# Finding a crystal with a required band gap among crystals that contain phosphorus

In this example we ask which of 10 crystals that contain phosphorus has a band gap of 0.493 eV, within 0.080 eV. The band gap is calculated for one candidate at a time, using mBJ in VASP. These calculations start from crystal structures that had been relaxed with PBE.

To guide the search we use the mean atomic mass, which is known for each candidate and shown in the following table.

```
candidate	mean atomic mass (u)
B2PN (P3m1)	17
ZnPbAsP (I2_12_12_1)	95
Al4Ga3InAs2P6 (Cm)	48
Ga4SbAs2P (Pm)	73
Zn2P2O7 (C2/m)	28
B6AsP2N3 (P31m)	20
TaNb3P4 (Cm)	73
AlGa2As2P (Imm2)	58
AlGaIn3As2P3 (Cm)	68
B6P5N (P31m)	19
```

To choose among the candidates, we can draw on earlier results for crystals that contain phosphorus. In these, crystals with a higher mean atomic mass mostly have a smaller band gap.

1. A first calculation is made for AlGa2As2P. The result is 2.036 eV.
2. Since the value is too high, the next candidate should have a higher mean atomic mass. We take Ga4SbAs2P (73 u) and find 0.546 eV.

Its value matches the target of 0.493 eV within the tolerance, so this crystal is the one we sought.